# Tuning the mean nearest-neighbour distance of Cu3Pd3Sn2 (R-3m) through the pressure

For Cu3Pd3Sn2 (R-3m), the pressure is to be found at which the mean nearest-neighbour distance comes to 2.6300 Å, with a tolerance of 0.0040 Å. The runs are done with r2SCAN in VASP. The runs are restricted to 0, 4, 8 and 16 GPa.

A first run at 16 GPa gives 2.5690 Å.

Because pressure usually brings the atoms closer together, a value that is too low indicates on which side the next setting should lie. The setting 8 GPa was taken and yielded 2.6056 Å.

About 2.7 GPa is obtained as a linear estimate from the last two runs. 4 GPa is the nearest setting available, and 2.6275 Å is found there.

The result lies close enough to the target, and no further runs are needed. In total, three runs were made.